For SiS2 (I-42d) I wanted the thickness of a film with (110) faces at which the minimum direct gap reaches 2.16 eV, within 0.01 eV. I searched for it with PBE+D3(BJ) calculations in GPAW 26.7.0. All structures come from an earlier relaxation with LDA, and I used them as they were. Runs can be done at 5.7, 9.5, 13.3 and 17.1 Å and at no other setting.

The first run, at 17.1 Å, gave 2.43 eV.

The first run, made at the limit of the available settings, produced a value that was too high. All remaining candidates therefore lay on one side of it, and of these I took 13.3 Å, which gave 2.42 eV.

Since the last step helped but fell short, I moved on to 9.5 Å, which gave 2.36 eV.

Closer, but not yet there. Going further, to 5.7 Å, gave 2.16 eV.

Since this lies within the tolerance, no further runs were needed. The search took four runs in total.